Calculations with r2SCAN in the unnamed code were run for CuAgSn (I4/mmm) to find the strain along [110] under uniaxial stress giving a density of 8.66 g/cm³, within 0.01 g/cm³. Calculations were possible only at -1, 0, +1 and +2 %, so the search was restricted to these settings.

A first run was made at 0 %. It gave 8.72 g/cm³.

The next setting followed from physics: stretching a crystal usually lowers its density. As the value was too high, we ran +1 %, which gave 8.69 g/cm³.

A straight line through the last two runs reached the target at about +2.0 %. The nearest available setting was +2 %, which gave 8.66 g/cm³.

The value fell within the tolerance around the target of 8.66 g/cm³, which ended the search.